## Matching a formation energy within crystals that contain lithium

The goal is to find, among 12 crystals that contain lithium, one with a formation energy of -2.53 eV/atom ± 0.08 eV/atom. Each candidate is calculated with PBE in Quantum ESPRESSO 7.5. The table lists the mean nearest-neighbour distance of each candidate, taken from earlier calculations.

| candidate | structure | mean nearest-neighbour distance (Å) |
|---|---|---|
| Na5Li2AgO4 | C2/m | 2.1493 |
| KLiNb2O6 | R3 | 1.9893 |
| LiSc2Ga2 | P4/mbm | 2.7270 |
| LiAgO | P6_3/mmc | 2.1409 |
| NaLiMgC2O6 | R3 | 1.5170 |
| Li2Be2GeS | P4mm | 2.3912 |
| LiAgF2 | P4/mmm | 2.3775 |
| Li6SeC | P-6m2 | 2.1883 |
| Li8V2SbAsO12 | C2 | 2.0042 |
| LiPd | CsCl type | 2.5899 |
| KLiTaNbO6 | C2 | 2.0451 |
| LiFeO2 | R3m | 2.0712 |

Earlier results for crystals that contain lithium show that those with a larger mean nearest-neighbour distance mostly have a higher formation energy. This guides the choice of the next candidate.

We start with Li8V2SbAsO12. Its formation energy comes out as -1.94 eV/atom. Too high. The next candidate, KLiNb2O6, has a smaller mean nearest-neighbour distance of 1.9893 Å and gives -2.53 eV/atom. It is the crystal that was looked for, found after two runs.